This memo tracks a search on SiO2 (Pna2_1). The strain along [001] under uniaxial stress is varied until the volume per atom is 15.154 Å³ within 0.020 Å³. All runs use PET-OMAD-S in UPET 0.3.1. Runs are possible at 0, +1.2, +2.4 and +3.6 % only.

We begin at +1.2 % and get 15.344 Å³.

Current result: too high. From physics, stretching a crystal usually gives it more volume. So the search moves to 0 %. Result: 15.159 Å³. This is within the tolerance. The search ends after two runs.